# Screening crystals of space group P6_3/mmc by mean nearest-neighbour distance

Here the search runs over 10 crystals of space group P6_3/mmc. The aim is a mean nearest-neighbour distance of 2.3673 Å, within 0.0300 Å, and each candidate is calculated separately with PBE in VASP. For every candidate the mean atomic mass is already known, and the table below lists it.

```
candidate,mean atomic mass (u)
Ti3Sn,65.6
AlMoN2,37.7
HfFe2,96.7
RbScO2,40.6
Ti3SiGe2,52.8
Hf2S,129.7
Li3P,12.9
ZrOs2,157.2
VB2,24.2
Rb3As,82.8
```

Earlier results for crystals of space group P6_3/mmc show that those with a higher mean atomic mass mostly have a larger mean nearest-neighbour distance. This guides the choice of the next candidate.

The search starts with Ti3Sn. Its mean nearest-neighbour distance is 2.9156 Å.

To bring the value down, we move to a lower mean atomic mass and take VB2, at 24.2 u. The calculation gives 1.8777 Å.

A linear estimate from the last two results places the target near a mean atomic mass of 43.7 u. The closest candidate left is RbScO2, with 40.6 u. It yields 2.3522 Å.

The result meets the target of 2.3673 Å within the tolerance, and this crystal is the one sought.